## Screening crystals that contain boron for a desired formation energy

Calculations with PBE+U in VASP 6.6.1 are used to find, among 11 crystals that contain boron, a crystal with a formation energy of -2.40 eV/atom, within 0.09 eV/atom. The candidates are treated one at a time.

Values of the mean atomic mass, available beforehand for every candidate, are collected in the table below.

```
candidate            mean atomic mass (u)
EuFe4B4 (P4_2/n)                    46.51
K3V3B2O12 (P-62m)                   24.19
MnBSbO5 (P3_121)                    33.44
Cs3V3B2O12 (P-62m)                  38.26
GdAu3PtB (P6/mmm)                  159.01
RbFeB3O6 (P-1)                      24.52
Mg3Co3B4O12 (R3)                    22.04
Gd2HfRh5B2 (P4/mbm)                102.92
DyCo3B4O12 (R32)                    28.73
GdVB4 (Pbam)                        41.91
Gd3Co2B6 (P6_3/m)                   59.50
```

Among crystals that contain boron, a higher mean atomic mass has generally been found to accompany a higher formation energy in earlier results. The selection of candidates is guided accordingly.

The first candidate is MnBSbO5, with a formation energy of -2.02 eV/atom. To lower the result, a candidate with a lower mean atomic mass is selected, namely K3V3B2O12 (24.19 u). It yields -2.41 eV/atom. As this value is within the tolerance of the target, the search is concluded, and this crystal is the one sought.